The question was what biaxial strain in the (001) plane brings the mean nearest-neighbour distance of Pt4Si3Ge (Pm) to 2.4417 Å, give or take 0.0006 Å. I searched for the answer with PBE in VASP. Of all the settings, only -3, -1.5, 0, +1.5 and +3 % are open to me for runs.

Starting at +3 %, I got a value of 2.4488 Å. The value so far was too high. Since stretching a crystal usually moves its atoms apart, I knew which side to go to, and the next run at 0 % gave 2.4460 Å. The last two runs, joined by a straight line, point to about -4.6 %. I went with -3 %, the closest I could do, which gave 2.4368 Å. A linear estimate from the two latest runs gives about -1.4 %. The nearest available setting is -1.5 %, and there the result was 2.4419 Å. Close enough to the target, so I stopped here.